The question here is at which pressure the net spin moment per atom of Fe6CuSn4 (R-3m) reaches 1.022 μB, within 0.006 μB. We answer it with PBEsol calculations in GPAW. Runs can be done at 0, 5, 10 and 20 GPa, but not at any setting in between or beyond.

A first calculation at 0 GPa yields 1.134 μB. The first run used the setting at one end of the range, and its value came out too high. That leaves only settings on one side, so the next run uses 5 GPa. It gives 1.104 μB.

Drawing a straight line through the last two points puts the target near 18.7 GPa, so we run at 20 GPa, the closest setting available, and get 1.018 μB. That meets the target of 1.022 μB. The search is complete after three runs.